Search over pressure for a target volume per atom in Rb2Te (P6_3/mmc)

At which pressure does the volume per atom of Rb2Te (P6_3/mmc) come to 31.1 Å³, within 0.4 Å³? LDA calculations in VASP 6.6.1 were used to find out. No runs could be made outside the settings 0, 1.5, 3, 4.5 and 6 GPa.

Run one was done at 4.5 GPa and gave 32.4 Å³. The last result was too high. The next setting, 6 GPa, was chosen on the side indicated by the fact that pressure lowers the volume per atom. It gave 31.2 Å³. The result met the target of 31.1 Å³ within the tolerance, so no further runs were made.